The goal is a minimum direct gap of 1.178 eV, with a tolerance of 0.090 eV. We go through 14 crystals that contain lead one at a time and calculate the minimum direct gap with rev-vdW-DF2 in CP2K 2026.2. A relaxation with PBEsol precedes these calculations and supplies the crystal structures. The following table gives the mean atomic mass of the candidates, known before the search.

<table>
<tr><th>candidate</th><th>structure</th><th>mean atomic mass (u)</th></tr>
<tr><td>CdPb3Te2Se2</td><td>R3m</td><td>143.39</td></tr>
<tr><td>Ba2TiPbO6</td><td>P4/mmm</td><td>62.57</td></tr>
<tr><td>ZnPb2Se3</td><td>P3m1</td><td>119.45</td></tr>
<tr><td>PbBrF</td><td>P4/nmm</td><td>102.03</td></tr>
<tr><td>Mg2Pb2SeS3</td><td>P3m1</td><td>79.77</td></tr>
<tr><td>Hg2Pb2SeS3</td><td>P3m1</td><td>123.84</td></tr>
<tr><td>HfAl2PbO6</td><td>P4/mmm</td><td>53.56</td></tr>
<tr><td>Cd2Pb2SeS3</td><td>P3m1</td><td>101.80</td></tr>
<tr><td>Pb3SeS2</td><td>P-3m1</td><td>127.45</td></tr>
<tr><td>ZrTiPb2O6</td><td>I4mm</td><td>64.95</td></tr>
<tr><td>Cd3Pb2SeS4</td><td>Imm2</td><td>95.88</td></tr>
<tr><td>HfSnPb2O6</td><td>P4mm</td><td>80.76</td></tr>
<tr><td>MgPb3Te2Se2</td><td>R3m</td><td>132.38</td></tr>
<tr><td>Zn2Pb2SeS3</td><td>P3m1</td><td>90.04</td></tr>
</table>

Among crystals that contain lead, a higher mean atomic mass mostly goes with a smaller minimum direct gap, according to earlier results. The search uses this to choose among the candidates.

1. The first candidate is ZrTiPb2O6, with a minimum direct gap of 2.522 eV.
2. The result lies above the target. We move to a higher mean atomic mass and take PbBrF (102.03 u), which yields 2.524 eV.
3. The result for PbBrF moves away from the target, against the rule of thumb, so the mean atomic mass does not decide the outcome alone. The search continues. To bring the result down toward the target, we choose a higher mean atomic mass: CdPb3Te2Se2 with 143.39 u, giving 0.507 eV.
4. From a straight line through the two latest points, the target lies at a mean atomic mass of about 129.63 u. Among the rest, Pb3SeS2 with 127.45 u is closest. It returns 0.329 eV.
5. The result for Pb3SeS2 increases the distance to the target, against expectation from its mean atomic mass. The search proceeds with other candidates. Since the value is too low, the next choice is ZnPb2Se3, with a lower mean atomic mass of 119.45 u. The calculation returns 1.248 eV.

This crystal is the one the search looks for, so the search ends here.